Volume per atom across crystals of four elements: a screening study

Using BLYP+D3 in SIESTA, candidates from 11 crystals of four elements are calculated one after another to find a volume per atom of 30.462 Å³, within 0.600 Å³.

For every candidate, the known mean atomic mass is given in the following table.

```
candidate    structure  mean atomic mass (u)
Rb2Au2I3Cl3       Fmm2                105.19
Rb2K2Br2O       I4/mmm                 60.71
NaLaMg4P4         P2/m                 38.30
GaIn3Se2S2         R3m                 79.53
AlInCu2Se4         I-4                 73.10
NaLaMg4Sb4        P2/m                 74.62
NaLaMg4As4        P2/m                 55.88
Al2GaAsP2        I-4m2                 43.43
Zn3CdSeS3           Cm                 60.46
NaLaMg4Bi4        P2/m                109.50
Zn3CdTeS3          R3m                 66.54
```

Among crystals of four elements, a higher mean atomic mass has mostly gone with a larger volume per atom in earlier results. The choice of candidates follows this trend.

For NaLaMg4P4, the first candidate, the volume per atom comes out as 22.148 Å³.

Since the result is below the target, the next candidate has a higher mean atomic mass. The choice is AlInCu2Se4 (73.10 u), which gives 23.488 Å³.

With the result too low, NaLaMg4Bi4 is chosen for its higher mean atomic mass of 109.50 u. It yields 30.504 Å³.

Here the search stops, since this crystal meets the target within the tolerance.